## Locating the pressure at which HfN (rock salt) attains a required mean nearest-neighbour distance

The aim here is to find the pressure for which HfN (rock salt) has a mean nearest-neighbour distance of 2.2629 Å, to within 0.0008 Å. Calculations were carried out with MACE 0.3.16 at the MACE-MPA-0 level. Runs are available at 0, 1.5, 3 and 6 GPa and at no other settings.

A calculation at 0 GPa gives a value of 2.2668 Å. Given that pressure usually brings the atoms closer together, and that the value found so far is too high, the search continues at 3 GPa. The result there is 2.2590 Å.

From the last two runs, a linear estimate puts the target at approximately 1.5 GPa. At 1.5 GPa, the closest available setting, the value is 2.2628 Å. With the target of 2.2629 Å now matched within the tolerance, the search ends after three runs.

The following table gives every run mentioned above, in the sequence in which the runs were carried out.

| pressure (GPa) | mean nearest-neighbour distance (Å) |
|---|---|
| 0 | 2.2668 |
| 3 | 2.2590 |
| 1.5 | 2.2628 |